Progress on adjusting strain along [100] under uniaxial stress to bring the transverse strain of Mg4SiGe (P4/mmm) to a target value

The question for Mg4SiGe (P4/mmm) is at which strain along [100] under uniaxial stress its transverse strain reaches −0.521 %, within 0.060 %. We answer it with PET-MAD-S 1.6+D3(BJ) calculations in UPET 0.3.1. The calculations can be done at -3, -1.5, +1.5 and +3 % and at no other settings.

At −3 %, the starting point, the result is 0.600 %. Our current value was too high. Physics helps here: a crystal that is stretched in one direction usually shrinks across it. That fixes the side of the next setting, +1.5 %, and the run there gave −0.268 %. A straight line through the last two runs reaches the target at about +2.8 %. The nearest setting available is +3 %, and it gives −0.507 %. That meets the target of −0.521 % within the tolerance, which ends the search after three runs.